## Screening crystals of space group P-1 by formation energy

A formation energy of -2.542 eV/atom, within 0.090 eV/atom, is sought among 12 crystals of space group P-1. The formation energy of each candidate is obtained separately from a PET-MAD-S 1.6 calculation in UPET. Values of the mean nearest-neighbour distance from earlier calculations are available for all candidates and are shown below.

| candidate | mean nearest-neighbour distance (Å) |
|---|---|
| KTlAs2F12 | 1.8877 |
| YW6P4Cl4 | 2.4981 |
| TaNbW2Si8 | 2.6265 |
| AgSnF6 | 1.9929 |
| RuP4 | 2.2145 |
| HfNF | 2.0566 |
| ScInN2 | 2.2590 |
| AlAuPt2F12 | 1.8922 |
| AlCu | 2.4450 |
| RbKAs2F12 | 1.8858 |
| TaNbMo2As4 | 2.5468 |
| AlAgPt2F12 | 1.8910 |

Among crystals of space group P-1, a larger mean nearest-neighbour distance has generally gone together with a higher formation energy in earlier results, which helps to decide which candidate to try.

The search opens with TaNbMo2As4, for which the result is -0.459 eV/atom. Since the result lies above the target, the next candidate should have a smaller mean nearest-neighbour distance. The crystal AgSnF6, with 1.9929 Å, gives -2.140 eV/atom. As the result is too high, the search moves to a smaller mean nearest-neighbour distance and takes RbKAs2F12 (1.8858 Å), which comes out at -2.667 eV/atom. A linear estimate through the previous two points places the target at a mean nearest-neighbour distance near 1.9112 Å. Of the untried candidates, AlAuPt2F12 with 1.8922 Å lies closest and comes out at -1.950 eV/atom. The value is too high, which points to a smaller mean nearest-neighbour distance. The next choice, KTlAs2F12 at 1.8877 Å, yields -2.509 eV/atom. The result lies within the allowed deviation from the target, and this crystal ends the search.